For SrF2 (fluorite), the electron affinity depends on the thickness of a film with (111) faces. This search finds the thickness of a film with (111) faces that gives an electron affinity of 1.34 eV, within 0.01 eV. The calculations are done with PBE in VASP. Only the settings 6.8, 10.1, 13.5 and 16.9 Å are available for runs.

The search starts at 10.1 Å. The result is 1.39 eV. Since the value is too high, the setting has to change. Which way to change it is unknown after one run. The run at 13.5 Å gives 1.36 eV. The direction was right, but the step was too small. A run at 16.9 Å, further along, follows. The result is 1.34 eV. The target of 1.34 eV is reached within the tolerance. The search stops after three runs.

The following table summarizes every run. Rows follow the order in which the runs were made.

```
thickness (Å)	electron affinity (eV)
10.1	1.39
13.5	1.36
16.9	1.34
```